For AlGaPN (Pmm2), I searched for the biaxial strain in the (010) plane that gives a strain normal to the plane of 0.9 % within 0.1 %, using calculations with MACE-MPA-0 in MACE. I could only run the calculations at -1, -0.5, +0.5 and +1 %.

I started at +1 % and got -1.0 %. Because a crystal that is stretched in a plane usually gets thinner across it, and my value was too low, I tried -0.5 % next and obtained 0.5 %. Using the last two runs for a linear estimate, I expected the target at roughly -0.90 %. At -1 %, the closest setting I had, the result was 1.0 %. Since this lies within the tolerance, I took it as the final result and stopped.